The aim is to find the pressure at which the density of NiAgAsCl (R3m) reaches 7.136 g/cm³ within 0.070 g/cm³. Each run uses PBEsol in SIESTA. Only the settings 0, 5, 10 and 20 GPa are available for calculation.

Starting at 0 GPa, the result is 6.603 g/cm³.

The search has so far given a value that is too low. We used the fact that pressure raises the density to choose the next setting. That setting is 10 GPa. The result is 7.350 g/cm³.

A straight line through the last two runs reaches the target at about 7.1 GPa. The nearest available setting is 5 GPa, which gives 7.013 g/cm³.

The settings 5 GPa and 10 GPa are neighbours among those available. The target of 7.136 g/cm³ lies between their results. Neither result is within the tolerance. The closer one comes from 5 GPa, with 7.013 g/cm³. A straight line between the two results reaches the target at about 6.8 GPa.